This search looked for the strain along [0001] under uniaxial stress at which Sc2AlGaO6 (P-6m2) had a mean nearest-neighbour distance of 1.9461 Å, within 0.0009 Å. All runs used SevenNet-l3i5 in SevenNet 0.13.0. Runs could be carried out only at -1.6, -0.8, 0, +0.8 and +1.6 %.

A first run was made at 0 %. It gave 1.9551 Å. The result was too high, and it is known that stretching a crystal usually moves its atoms apart. The search therefore moved to -0.8 %, which gave 1.9505 Å. The last two runs, joined by a straight line, pointed to about -1.57 %. The next run was therefore made at -1.6 %, the nearest available setting, and gave 1.9461 Å. The value fell within the tolerance around the target of 1.9461 Å, which ended the search.